### Finding the pressure at which Ta3VSe10 (Amm2) reached a chosen minimum direct gap

Our goal was a minimum direct gap of 0.421 eV, within 0.007 eV, for Ta3VSe10 (Amm2). The question was which pressure gave this, and we found out by calculation with SCAN in VASP. As a first step, done beforehand, the crystal structures had been relaxed with r2SCAN. We could only run calculations at 0, 0.5, 1 and 1.5 GPa, so we limited the search to these settings.

The first run, at 0 GPa, gave 0.467 eV. We had started at one end of the range, and the result there was already too high. Because no setting lay further out on that side, the search could only continue in the other direction. The next run used 0.5 GPa and returned 0.423 eV. That result fell within the tolerance of the target, and we ended the search after two runs.